Candidates are taken from 10 crystals that contain nitrogen and calculated one by one with VASP 6.6.1 at the PBE+D3(BJ) level, until one has a band gap within 0.2 eV of 3.2 eV. The calculations use structures previously relaxed with r2SCAN.

Each candidate is listed with its known mean atomic mass.

```
candidate  structure  mean atomic mass (u)
CuPN2          I-42d                  30.6
AlN         wurtzite                  20.5
H4BrN          P-43m                  16.3
AlIn5N6        P-4m2                  57.1
AlIn3N4       P6_3mc                  53.4
InN         wurtzite                  64.4
ZnSiN2        Pna2_1                  30.4
AlIn2BN4          Cm                  40.4
SiGeSnN4      P2_1/m                  39.4
Al7InN8         P3m1                  26.0
```

In earlier results for crystals that contain nitrogen, mean atomic mass and band gap mostly move in opposite directions: a higher mean atomic mass means a smaller band gap. This informs which candidate is tried.

1. AlIn5N6 is calculated first. Result: 0.0 eV.
2. The value is too low. Al7InN8, whose mean atomic mass is lower at 26.0 u, is calculated next and gives 3.2 eV.

This is the crystal being searched for, and the search ends.